For Si7GeSn2 (R3m), we look for the biaxial strain in the (0001) plane at which the strain normal to the plane equals -1.1 % within a tolerance of 0.1 %. The answer is found by running rev-vdW-DF2 calculations in CP2K at several settings. The settings available for runs are -3, -1.5, +1.5 and +3 %, and each run uses exactly one of them.

The search begins at -3 %, where the result is 1.4 %. The result up to here was too high. Given that a crystal that is stretched in a plane usually gets thinner across it, the appropriate next setting was -1.5 %, and it gave 0.6 %. A linear estimate from the last two runs places the target near +1.7 %, so the next run is made at the nearest available setting, +1.5 %. It yields -0.6 %. According to a linear estimate based on the last two runs, the target is reached at about +2.8 %. The nearest available setting is +3 %, where the result is -1.1 %. This is within the tolerance of the target, so the search ended here after four runs.